**Screening of crystals of space group P3m1 that contain arsenic for a target linear thermal expansion coefficient at 300 K**

The aim was to identify, among 10 crystals of space group P3m1 that contain arsenic, a crystal whose linear thermal expansion coefficient at 300 K equals 4.41 ×10⁻⁶/K to within 0.20 ×10⁻⁶/K. Calculations at the PET-OMAD-S level were run with UPET 0.3.1 for one candidate at a time. The formation energy of each candidate is known from earlier calculations and is listed below.

| candidate | formation energy (eV/atom) |
|---|---|
| Al4Sb3As | −0.168 |
| Al2GaAs3 | −0.389 |
| Ga2SbAs | −0.186 |
| In4SbAs3 | −0.148 |
| Al4SbAs3 | −0.325 |
| Al4AsP3 | −0.525 |
| Al2InAsP2 | −0.385 |
| Al3AsP2 | −0.517 |
| GaAlAs2 | −0.365 |
| Ga2BAs3 | −0.041 |

In earlier results for crystals of space group P3m1 that contain arsenic, candidates with a higher formation energy mostly showed a larger linear thermal expansion coefficient at 300 K as well. The search is directed accordingly.

For Ga2SbAs, calculated first, the result was 8.06 ×10⁻⁶/K.

Since the last result was too high, a candidate with a lower formation energy was taken. For Al4AsP3 (−0.525 eV/atom), 2.45 ×10⁻⁶/K was obtained.

A linear estimate from the last two results indicated a formation energy of about −0.407 eV/atom. The nearest remaining candidate, Al2GaAs3 (−0.389 eV/atom), yielded 4.37 ×10⁻⁶/K.

This crystal meets the tolerance and is recorded as the result of the search, which required three runs.